### What biaxial strain in the (001) plane brings Cu2AgAu (Pmm2) to the wanted in-plane stress

At which biaxial strain in the (001) plane does the in-plane stress of Cu2AgAu (Pmm2) reach 0.7 GPa, within 0.2 GPa? Calculations with PET-MAD-S 1.6 in UPET answer this. We are restricted to runs at -1, -0.5, +0.5 and +1 %.

Starting at +1 %, we obtain 1.5 GPa. It is known that more stretching needs more tensile stress. Since the value so far is too high, this points the search toward -0.5 %, and that setting gives -0.9 GPa. A linear estimate based on the last two runs gives about +0.50 %. Running at the nearest setting, +0.5 %, yields 0.7 GPa. This is within the tolerance of the target, so the search ends here.

Here are all the runs in the sequence in which they were done.

| strain (%) | in-plane stress (GPa) |
|---|---|
| 1 | 1.5 |
| -0.5 | -0.9 |
| 0.5 | 0.7 |